Finding the biaxial strain in the (001) plane at which Cu2GePbS4 (I-4) reaches a given density

In this example, the biaxial strain in the (001) plane is sought at which the density of Cu2GePbS4 (I-4) reaches 5.08 g/cm³, within 0.01 g/cm³. The question is answered by calculations with PET-MAD-S 1.6 in UPET. It should be kept in mind that runs are possible at -2.4, -1.2, 0, +1.2 and +2.4 % and at no other settings.

First, the calculation is run at 0 %, giving 5.11 g/cm³.

A value that is too high has been obtained. As stretching a crystal usually lowers its density, the next run is made at +1.2 %. This run yields 5.08 g/cm³.

The difference from the target, 5.08 g/cm³, is now within the tolerance, so the search can be ended.